Runs with PBEsol in VASP 6.6.1 are used to find the biaxial strain in the (010) plane at which HfWO5 (Pm) reaches a density of 8.01 g/cm³. A deviation of up to 0.02 g/cm³ is accepted. Calculations are available only at -3, -2, -1 and 0 %.

The search starts at 0 %. The result is 7.71 g/cm³. A result that is too low calls for a change of setting. The change is chosen because stretching a crystal usually lowers its density. -2 % is taken next. It yields 8.01 g/cm³. This is within the tolerance. The search ends here.